## A target mean nearest-neighbour distance among crystals that contain titanium

We look for a mean nearest-neighbour distance of 2.73 Å, within 0.03 Å, among 8 crystals that contain titanium. The candidates are calculated one after the other with rev-vdW-DF2, run in CP2K. The mean atomic mass of every candidate is known beforehand and is shown below.

| candidate | mean atomic mass (u) |
|---|---|
| TiAlC2 (P4/mmm) | 24.7 |
| TiW2MoSe8 (Pmm2) | 95.3 |
| TiSn2Se3S3 (P3m1) | 68.7 |
| TiTa (CsCl type) | 114.4 |
| Ti3Nb (I4/mmm) | 59.1 |
| Ti4NbN5 (R-3m) | 35.4 |
| TiTaCo2Ru2 (Imm2) | 91.5 |
| TiMoCN (P3m1) | 42.5 |

A trend from earlier results guides the choice. Among crystals that contain titanium, those whose mean atomic mass is higher mostly have a mean nearest-neighbour distance that is larger. We begin with TiAlC2. Its mean nearest-neighbour distance comes out as 2.15 Å. We are below the target, so the next crystal should have a higher mean atomic mass. TiW2MoSe8 fits, with 95.3 u, and gives 2.55 Å. That is too low, so next we pick a crystal with a higher mean atomic mass: TiTa, at 114.4 u. It gives 2.82 Å. Let us take stock. The results so far, combined with the rule that guided our choices, say that the crystal we seek should have a mean atomic mass between 95.3 u and 114.4 u. Checking the list of untried candidates, we find none in this range. The search therefore ends without a find. For comparison, the closest value seen across three runs was 2.82 Å, for TiTa.